**Which of the crystals of four elements has the wanted volume per atom**

I search 10 crystals of four elements for a volume per atom of 14.74 Å³, within 0.70 Å³. Each candidate gets its own r2SCAN+rVV10 calculation in VASP. I start from the known mean atomic mass of the candidates, listed here.

```
candidate          mean atomic mass (u)
MgCdSn2O4 (P4mm)                   54.8
GaInTeSe (P-3m1)                   97.8
ZnCd3Se2S2 (Cm)                    78.1
Ge2BiSbTe5 (P3m1)                 123.8
GeSb2Te3S (R3m)                   104.4
PtSnSe2S2 (C2/m)                   89.3
HfNbW2Se8 (Pmm2)                  105.9
AlGa5PN5 (Cm)                      39.7
In3Ge2BiTe8 (Pm)                  122.8
YAlIn2N4 (P2/m)                    50.2
```

Among crystals of four elements, a higher mean atomic mass mostly goes with a larger volume per atom, according to earlier results. That guides which candidate I try.

1. I start with GeSb2Te3S, which gives 29.23 Å³.
2. Since the result lies above the target, I pick YAlIn2N4, whose mean atomic mass is lower at 50.2 u. It gives 12.12 Å³.
3. A linear estimate places the target at a mean atomic mass near 58.5 u. Among the remaining crystals, MgCdSn2O4 with 54.8 u is closest. It gives 14.87 Å³.

That is within the tolerance, so this is the crystal the search was for.